We look for a crystal with a band gap of 3.26 eV, within 0.08 eV, among 14 sheets that contain zirconium. Candidates are calculated one at a time with PBE+D3(BJ), using GPAW 26.7.0.

For each candidate, the mean nearest-neighbour distance has been calculated before. These values are collected in the table below.

```json
[
  {"candidate": "ZrTiS6", "form": "single layer", "mean nearest-neighbour distance (Å)": 2.300},
  {"candidate": "ZrTe2", "form": "2 layers", "mean nearest-neighbour distance (Å)": 2.885},
  {"candidate": "ZrHfTaSe6", "form": "2 layers", "mean nearest-neighbour distance (Å)": 2.631},
  {"candidate": "Zr2TeSe3", "form": "single layer", "mean nearest-neighbour distance (Å)": 2.717},
  {"candidate": "ZrPI", "form": "4 layers", "mean nearest-neighbour distance (Å)": 2.695},
  {"candidate": "ZrHfSe4", "form": "3 layers", "mean nearest-neighbour distance (Å)": 2.673},
  {"candidate": "ZrAsBr", "form": "2 layers", "mean nearest-neighbour distance (Å)": 2.687},
  {"candidate": "ZrHf2TaSe8", "form": "2 layers", "mean nearest-neighbour distance (Å)": 2.637},
  {"candidate": "ZrHfN2Cl2", "form": "2 layers", "mean nearest-neighbour distance (Å)": 2.323},
  {"candidate": "ZrTi2SnS8", "form": "2 layers", "mean nearest-neighbour distance (Å)": 2.452},
  {"candidate": "ZrMoTeO8", "form": "single layer", "mean nearest-neighbour distance (Å)": 1.809},
  {"candidate": "Zr2TiSe3S3", "form": "2 layers", "mean nearest-neighbour distance (Å)": 2.510},
  {"candidate": "ZrTaS4", "form": "2 layers", "mean nearest-neighbour distance (Å)": 2.486},
  {"candidate": "ZrS2", "form": "4 layers", "mean nearest-neighbour distance (Å)": 2.555}
]
```

Earlier results for sheets that contain zirconium show that those with a larger mean nearest-neighbour distance mostly have a smaller band gap. This guides the choice of candidates. The first candidate is Zr2TiSe3S3, and its band gap comes out at 0.16 eV. That is too low. A candidate with a smaller mean nearest-neighbour distance is needed, so ZrMoTeO8 (1.809 Å) comes next and gives 3.27 eV. That value is close enough to 3.26 eV, so this crystal is the one sought, found after two runs.